I looked for the pressure at which Zr4WSi5 (R-3m) has a density of 6.45 g/cm³, allowing 0.01 g/cm³ either way, and used PBEsol in the unnamed code for every run. Runs can be done at 0, 2, 4 and 6 GPa and at no other setting.

At 0 GPa, the first run gave 6.27 g/cm³.

The value so far is too low. Since pressure raises the density, I moved to 2 GPa, which gave 6.36 g/cm³.

A straight line through the last two runs reaches the target at about 4.0 GPa. The nearest setting available is 4 GPa, and it gave 6.45 g/cm³.

Since this lies within the tolerance, no further runs were needed. The search took three runs in total.

The table below lists every run described above, in the order in which I made them.

| pressure (GPa) | density (g/cm³) |
|---|---|
| 0 | 6.27 |
| 2 | 6.36 |
| 4 | 6.45 |